At which share of Sc replaced by Al does the lattice parameter a of Sc2O3 (R-3c) attain 5.251 Å, within a tolerance of 0.030 Å? This question is addressed by rigid-ion Morse calculations in LAMMPS 22 Jul 2025. Runs could be performed exclusively at 0, 25, 50, 75 and 100 %, and no intermediate settings were considered.

An initial calculation at 25 % yields 5.178 Å. The value lies below the target. To establish the direction of change, a second run at 0 % is made, giving 5.307 Å. With the target of 5.251 Å falling between the results for 0 % and 25 %, and no further setting available between them, the search ends without a result inside the tolerance. The nearest value, 5.307 Å, is obtained for 0 %. By linear interpolation, the target would correspond to approximately 11 %.